I looked for the share of Si replaced by Pb that brings the maximum gap near the Fermi level of Si3N4 (P6_3/m) to 2.5 eV, within 0.1 eV, using PBEsol in the unnamed plane-wave code and trying one setting after another. The settings open to us are 0, 4.17, 8.33 and 16.67 %, and no other values can be run.

The first run, at 16.67 %, gave 1.6 eV.

Since the starting run sat at the extreme end of the range and its result was already too low, the search could only move the other way. I tried 4.17 % next and got 2.7 eV.

Drawing a straight line through the last two results puts the target at roughly 6.4 %. The closest setting I could use was 8.33 %, and there the result was 2.5 eV.

Since this lies within the tolerance, the search was complete after three runs.